### Determining the biaxial strain in the (100) plane that yields a target mean nearest-neighbour distance in GaAl3As4 (Amm2)

For GaAl3As4 (Amm2), the biaxial strain in the (100) plane is to be found at which the mean nearest-neighbour distance equals 2.437 Å within 0.003 Å. To this end, a series of calculations is performed in VASP with PBEsol. Runs were possible at -2.4, -1.2, 0, +1.2 and +2.4 % only, and the discussion below is confined to these settings.

Beginning at 0 %, the first run returns 2.457 Å. At -1.2 %, the calculation gives 2.438 Å. This setting was selected because the preceding value was too high and because stretching a crystal usually moves its atoms apart. The result agrees with the target of 2.437 Å to within the tolerance, so no further runs are required.